Which biaxial strain in the (100) plane gives Hf3SiO8 (Immm) an effective electron mass of 0.926 mₑ, within 0.007 mₑ? Each run is an r2SCAN calculation in VASP. Only the settings -2.25, -1.5, -0.75 and 0 % are open for runs.

Starting at 0 %, the result is 0.885 mₑ.

First run at an extreme setting: the value is too low. All remaining settings lie on one side of it. Next is -1.5 %, with a result of 0.976 mₑ.

The last two points put the target near -0.68 % on a straight line. Run at -0.75 %, the nearest available, gives 0.928 mₑ.

This is within the tolerance, so the search ends.

All runs described above are listed below in the order in which they were made.

| strain (%) | electron mass (mₑ) |
|---|---|
| 0 | 0.885 |
| -1.5 | 0.976 |
| -0.75 | 0.928 |